Searching crystals that contain iodine for a wanted bulk modulus

Which of 11 crystals that contain iodine has a bulk modulus of 118 GPa, within 3 GPa? To find out, we calculate the bulk modulus with SevenNet-0 in SevenNet, one candidate at a time. For each candidate, the formation energy is known from previous calculations. These values are collected here.

| candidate | formation energy (eV/atom) |
|---|---|
| Na3ICl2 (C2/c) | -1.683 |
| LiI3O8 (P-4) | -0.642 |
| Rb2IBr (P4/mmm) | -1.701 |
| BaSrI2F2 (P2_1/m) | -2.906 |
| Bi4SbIO4 (C2/m) | -0.837 |
| Cu4ICl3 (P-43m) | -0.389 |
| CsTlI3 (cubic perovskite) | -1.007 |
| In2Sn2IBrO6 (Fmmm) | -0.912 |
| FeAsI (Pmn2_1) | -0.054 |
| CsRbPdIBr5 (Imm2) | -1.091 |
| KGeI2Br (P4/mmm) | -0.990 |

Our choice was guided by earlier results for crystals that contain iodine, which show that those with a higher formation energy mostly also have a higher bulk modulus.

We start with Cu4ICl3. Its bulk modulus is 54 GPa. We need to bring the value up, so the next crystal should have a higher formation energy. We pick FeAsI (-0.054 eV/atom) and get 117 GPa. So this is the crystal that was sought, and the search ends at this point.